Reaching a target in-plane stress in Zr2Ti3N5 (R-3m) by adjusting the biaxial strain in the (0001) plane

We seek the biaxial strain in the (0001) plane at which Zr2Ti3N5 (R-3m) has an in-plane stress of −7.2 GPa, to within 1.0 GPa. The answer comes from PBEsol calculations run in VASP. Runs can be carried out at -3, -1.5, +1.5 and +3 %, and at no other setting.

At +1.5 %, the first calculation gives 6.8 GPa.

Because more stretching needs more tensile stress, the search can respond to a value that is too high in a definite way. It continues with −1.5 %. That run gives −7.3 GPa. This lies within the tolerance of the target, and the search ends.